**Search over strain along [111] under uniaxial stress for a specified uniaxial stress of MgO (rock salt)**

The aim is to find the strain along [111] under uniaxial stress that brings the uniaxial stress of MgO (rock salt) to 5.75 GPa, within a tolerance of 1.00 GPa. The calculations are carried out with PET-MAD-S 1.6 in UPET. It should be recorded that runs were possible at -3, -1.5, +1.5 and +3 % and at no other settings.

A first calculation was made at -1.5 %. It gave -5.28 GPa.

It is known that more stretching needs more tensile stress. As the present value is too low, the search moved to +1.5 %, which gave 5.38 GPa. This result falls within the accepted tolerance around the target of 5.75 GPa. No further setting was tested.